This study addressed the biaxial strain in the (0001) plane required for a band gap of 5.37 eV in BN (P6_3/mmc), within 0.01 eV. The band gap was calculated with HSE06 using Quantum ESPRESSO 7.5. The calculations were carried out on structures relaxed with r2SCAN+rVV10. Only the settings -2.4, -1.2, 0, +1.2 and +2.4 % were available for the calculations.

The first run, at 0 %, gave 5.50 eV. As the value lay above the target and its dependence on the setting was not yet known, a second point at +2.4 % was calculated. It gave 5.37 eV. The target of 5.37 eV was thus met within the tolerance, and no further runs were made.